We searched among 15 crystals of two elements for one with a maximum zone-centre phonon frequency without LO shift of 1133.7 cm⁻¹, within 10.0 cm⁻¹, calculating the maximum zone-centre phonon frequency without LO shift of one candidate at a time with PET-OMat-S+D3(BJ) in UPET 0.3.1. The table below lists the bulk modulus of each candidate, taken from earlier calculations.

\begin{tabular}{lrr}
\hline
candidate & structure & bulk modulus (GPa) \\
\hline
MnS2 & P-1 & 50.96 \\
BaSe3 & C2/m & 40.35 \\
SnC & zinc blende & 127.01 \\
ZnSe & wurtzite & 62.21 \\
InSe & R3m & 28.07 \\
BaSe3 & Cmcm & 21.47 \\
Mg3P2 & P-3m1 & 68.07 \\
ZnTe & wurtzite & 49.44 \\
InSe & P-6m2 & 29.15 \\
Sb2Se3 & R-3m & 40.49 \\
AlP & zinc blende & 87.87 \\
BN & wurtzite & 378.16 \\
HfS2 & CdI2 type & 42.24 \\
InTe & R3m & 24.46 \\
InN & wurtzite & 128.40 \\
\hline
\end{tabular}

For crystals of two elements, earlier results indicated that a higher bulk modulus mostly went with a higher maximum zone-centre phonon frequency without LO shift. We used this to choose among the candidates.

The search started with ZnSe. Its maximum zone-centre phonon frequency without LO shift was 218.1 cm⁻¹.

The last value fell short of the target, so BN, with its higher bulk modulus of 378.16 GPa, was calculated next, giving 1128.3 cm⁻¹.

This crystal met the target within the tolerance, and the search ended after two runs.